The longitudinal speed of sound of 11 crystals of four elements is calculated one candidate at a time, with PET-MAD-S 1.6 in UPET 0.3.1, until one reaches 4.90 km/s within 0.10 km/s. Values of the volume per atom, taken from earlier calculations, are listed for all candidates.

```
candidate	volume per atom (Å³)
AlGa2Sb2As (Imm2)	26.878
CdCu2GeS4 (Aem2)	19.826
NaScAg2P2 (P-62m)	18.300
Ga8Sb2As3P3 (Pm)	23.225
Hf4TiC2N3 (R3m)	11.593
AlGa2As2N (I-4m2)	18.451
Ga3InSb2As2 (Fmm2)	27.149
Ta2WCN2 (P-6m2)	10.824
La4MgIn3Ag8 (Pm-3m)	23.395
Al3InSb2P2 (Fmm2)	25.913
InCuAgSn (Pm)	20.190
```

The choice is guided by earlier results for crystals of four elements: a larger volume per atom usually comes with a lower longitudinal speed of sound.

1. First candidate: AlGa2As2N. Its longitudinal speed of sound comes out as 5.69 km/s.
2. Too high. Next is a crystal with a larger volume per atom: Ga8Sb2As3P3, at 23.225 Å³. It gives 4.87 km/s.

That is close enough to the target, and this crystal is the one looked for.